We look for the strain along [010] under uniaxial stress that brings the density of HfNbSi2Ge2 (C2) to 7.921 g/cm³ (tolerance 0.006 g/cm³), using PBE in CP2K 2026.2. Runs are possible only at -1, -0.5, 0, +0.5 and +1 %.

Starting at 0 %, the calculation returns 7.987 g/cm³. The value so far is too high. Since stretching a crystal usually lowers its density, the next run uses +1 %. It gives 7.925 g/cm³. This meets the target of 7.921 g/cm³ within the tolerance, and the search stops.